## Tuning the volume per atom of Zn4CdSe5 (I-4m2) by biaxial strain in the (001) plane

The question is which biaxial strain in the (001) plane brings the volume per atom of Zn4CdSe5 (I-4m2) to 24.5 Å³, within 0.1 Å³. Each run uses PBE in VASP 6.6.1. Only the settings -2.4, -1.2, 0, +1.2 and +2.4 % are available for runs.

At +1.2 %, the result is 25.0 Å³. Because stretching a crystal usually gives it more volume, a value that is too high points to -1.2 %. That setting gives 24.5 Å³. That meets the target of 24.5 Å³ within tolerance. The search stops here, after two runs.